## A target formation energy among crystals of three elements

Among 10 crystals of three elements, one with a formation energy of -0.439 eV/atom, within 0.090 eV/atom, is sought. Candidates are calculated one at a time with PBE+U in VASP.

Known for all candidates is the mean atomic mass, listed here:

| candidate | mean atomic mass (u) |
|---|---|
| NaCoF3 (Pnma) | 27.78 |
| Gd2Ga12Pd (P4/nbm) | 83.84 |
| Zn2FeF6 (P4_2/mnm) | 33.40 |
| Mn3FeO7 (R-3) | 30.24 |
| SrV6O16 (Amm2) | 28.23 |
| V2Zn2O7 (C2/c) | 31.33 |
| Cr4CdO9 (P4/n) | 33.17 |
| GdCo9Si4 (I4/mcm) | 57.14 |
| EuMoB3 (P2_1/m) | 56.07 |
| Fe2SeO6 (P321) | 31.85 |

The choice rests on earlier results for crystals of three elements, in which a higher mean atomic mass mostly comes with a higher formation energy.

Calculated first, Mn3FeO7 gives a formation energy of -1.783 eV/atom.

The value falls short, so the next candidate has a higher mean atomic mass: GdCo9Si4 (57.14 u), giving -0.482 eV/atom.

Its result matches the target of -0.439 eV/atom within the tolerance, and the search stops after two runs.